### Screening crystals of two elements for a target density

The target was a density of 9.6 g/cm³, within 0.4 g/cm³. The candidates were 8 crystals of two elements. I calculated one at a time, with PBEsol in SIESTA 5.4.2. Here are the candidates with their known mean atomic masses:

```
candidate       mean atomic mass (u)
Co3Pt2 (C2/m)                  113.4
Li3Ag (Fm-3m)                   32.2
FeNi3 (R-3m)                    58.0
TiB2 (P6/mmm)                   23.2
Hf6C5 (C2/m)                   102.8
W3Mo4 (R3m)                    133.6
NiH3 (R-3c)                     15.4
Ti2Pd (P4/nmm)                  67.4
```

Among crystals of two elements, a higher mean atomic mass mostly goes with a higher density. That guides the choice here.

1. I started with Li3Ag, which gave 3.4 g/cm³.
2. That falls short. A crystal with a higher mean atomic mass should help, so I ran Hf6C5, whose mean atomic mass is 102.8 u. It gave 12.7 g/cm³.
3. A straight line through the last two results puts the target at a mean atomic mass of about 79.3 u. Of those left, Ti2Pd comes nearest, at 67.4 u. It gave 7.1 g/cm³.

The search came up empty after three runs. For a target of 9.6 g/cm³, the results and the search rule say the mean atomic mass should lie between 67.4 u and 102.8 u. No untried candidate does. Ti2Pd was the closest, at 7.1 g/cm³.